Selecting a crystal from crystals of space group Imm2 by its volume per atom

Using PBE in GPAW, I calculate the volume per atom of 12 crystals of space group Imm2 one at a time until one reaches 19.651 Å³ within 0.700 Å³.

The table below lists the mean atomic mass of each candidate, which is already known.

| candidate | mean atomic mass (u) |
|---|---|
| CeZnCu | 89.68 |
| CsRbSnBrCl5 | 66.03 |
| Sc2GeTe3Se | 89.19 |
| GaIn2Sb2As | 102.97 |
| Al2BAsP2 | 33.61 |
| Ba3SrBiSb | 138.39 |
| LiInCuS3 | 46.91 |
| TaAl3 | 65.47 |
| Cs2MnFeS4 | 63.11 |
| TiNbWN3 | 61.11 |
| Si2Sn | 58.29 |
| Ta4Nb4P7C | 82.77 |

The choice follows what earlier results show for crystals of space group Imm2, namely that the volume per atom tends to rise with the mean atomic mass.

My first run is for TaAl3, and the result is 16.449 Å³. Too low, so I move to a higher mean atomic mass and pick Ta4Nb4P7C (82.77 u). The result is 15.476 Å³. With Ta4Nb4P7C the result went the wrong way, which shows that the mean atomic mass is not the only factor. I carry on. Since the result is below the target, the next candidate should have a higher mean atomic mass. We choose CeZnCu (89.68 u), which gives 19.696 Å³. With this crystal the search is complete after three runs.